### Reaching a set band gap in TaNbAl2O8 (Cm) by adjusting the biaxial strain in the (010) plane

For TaNbAl2O8 (Cm), the biaxial strain in the (010) plane is varied until the band gap reaches 3.758 eV within 0.005 eV. Each run is a PBE calculation in GPAW. Results are available for -2.4, -1.2, 0, +1.2 and +2.4 %, and nowhere in between.

A first calculation at -2.4 % yields 3.661 eV.
With the first run at an extreme setting and a result below the target, there is no room to go further out. The search continues with 0 % and obtains 3.697 eV.
That step moved in the right direction without reaching the target. A run at +1.2 %, further on, gives 3.722 eV.
The last two runs, joined by a straight line, point to about +2.9 %. The nearest setting available is +2.4 %, and it gives 3.757 eV.
This is within the tolerance, so the search ends here.

All runs from the description above are collected here in the order of execution.

```
strain (%),band gap (eV)
-2.4,3.661
0,3.697
1.2,3.722
2.4,3.757
```